Tuning the volume per atom of ScAlGa2O6 (P4/mmm) by pressure

We want the pressure at which ScAlGa2O6 (P4/mmm) has a volume per atom of 11.2 Å³, to within 0.1 Å³. The runs below use MACE-MPA-0 in MACE. Only the settings 0, 3, 6 and 9 GPa can be used here, so any value in between has to be judged from these runs.

A first calculation at 3 GPa returns 11.8 Å³. At this point the result is too high. It is known that pressure lowers the volume per atom. Following that, the next run uses 6 GPa, and the value there is 11.5 Å³.

A linear estimate from the last two runs puts the target near 9.0 GPa. We run at 9 GPa, the closest available setting, and get 11.2 Å³. This is acceptably close to the target of 11.2 Å³, so the search is complete.